The task is to find the biaxial strain in the (001) plane at which Hg3Bi2S2Cl8 (C2/m) has a minimum direct gap of 3.598 eV, within 0.006 eV. The calculations use r2SCAN+D3(BJ) in GPAW 26.7.0. The available settings are limited to -3, -2, -1 and 0 %.

The search starts at 0 %. The result is 3.510 eV. The first run used a setting at one end of the range. Its value was too low. Only settings on one side remain. The next run uses -1 %. It gives 3.558 eV. The linear estimate from the last two runs is about -1.8 %. The next run uses the nearest available setting, -2 %, and gives 3.594 eV. This lies within the tolerance. The search ends after three runs.